## Pressure as a route to a target volume per atom in Li2O (antifluorite)

The question here is the pressure at which Li2O (antifluorite) attains a volume per atom of 7.6 Å³, within 0.1 Å³, and it is answered by calculations with PBEsol in VASP. Runs could be performed at 0, 2.5, 5 and 10 GPa and at no other settings.

To begin with, a run at 0 GPa gives 8.0 Å³. The value so far was too high. Since pressure lowers the volume per atom, the next run moved to 2.5 GPa, which gave 7.8 Å³.

The last two runs, joined by a straight line, point to about 5.0 GPa. The closest available setting, 5 GPa, gives 7.6 Å³. Since this is within the tolerance of the target value, the search was complete after three runs.